Oxygen-doped crystals that contain nitrogen: screening by substitution energy

Search among 10 oxygen-doped crystals that contain nitrogen for one with a substitution energy of -3.5 eV, with a tolerance of 0.1 eV. The substitution energy of each candidate is calculated in turn, with PBEsol in VASP 6.6.1.

Previous calculations give these changes in volume per atom for the candidates.

```json
[
  {"candidate": "TiTaWN3", "crystal structure": "P3m1", "defect": "O-doped, cell of 24 atoms", "change in volume (%)": 0.4},
  {"candidate": "Ti8N5", "crystal structure": "P-4m2", "defect": "O-doped, cell of 26 atoms", "change in volume (%)": -0.1},
  {"candidate": "YSc2InN4", "crystal structure": "I4/mmm", "defect": "O-doped, cell of 32 atoms", "change in volume (%)": -0.2},
  {"candidate": "Zn4Si3GeN8", "crystal structure": "P1", "defect": "O-doped, cell of 32 atoms", "change in volume (%)": 1.6},
  {"candidate": "AlBN2", "crystal structure": "Pm", "defect": "O-doped, cell of 32 atoms", "change in volume (%)": 2.8},
  {"candidate": "GeN2", "crystal structure": "Pa-3", "defect": "O-doped, cell of 24 atoms", "change in volume (%)": 0.9},
  {"candidate": "ZrN", "crystal structure": "rock salt", "defect": "O-doped, cell of 32 atoms", "change in volume (%)": 0.1},
  {"candidate": "Zr2HfCN2", "crystal structure": "P3m1", "defect": "O-doped, cell of 24 atoms", "change in volume (%)": 0.1},
  {"candidate": "CaN2", "crystal structure": "I4/mmm", "defect": "O-doped, cell of 24 atoms", "change in volume (%)": 1.9},
  {"candidate": "CaGaN", "crystal structure": "P4/nmm", "defect": "O-doped, cell of 24 atoms", "change in volume (%)": -0.7}
]
```

Earlier results for oxygen-doped crystals that contain nitrogen show that those with a larger change in volume per atom mostly have a higher substitution energy. This guides the choice among the candidates. First candidate: O-doped AlBN2, with a substitution energy of -1.2 eV. With the value too high, O-doped TiTaWN3 comes next for its smaller change in volume per atom of 0.4 %, and it gives 0.1 eV. This goes the wrong way, with O-doped TiTaWN3 further from the target than the previous candidate. More than change in volume per atom matters here, and the search carries on. With the value too high, O-doped CaGaN comes next for its smaller change in volume per atom of -0.7 %, and it gives -3.5 eV. That matches the target within tolerance, and the search ends with this crystal.